The goal is the biaxial strain in the (001) plane at which BaSn3Pb2O9 (P4/mmm) has a band gap of 0.83 eV, to within 0.02 eV. Each run uses PBE in GPAW 26.7.0. Calculations can be done for 0, +1, +2 and +3 % and for no other setting.

The first setting tried is +1 %. It yields 0.69 eV.

This is too low. With a single run the direction is unknown, so we test +2 % and get 0.53 eV.

The linear estimate from the last two runs is about +0.1 %. We take 0 %, the nearest available, and obtain 0.84 eV.

That is within the tolerance, so no further run is needed. Total: three runs.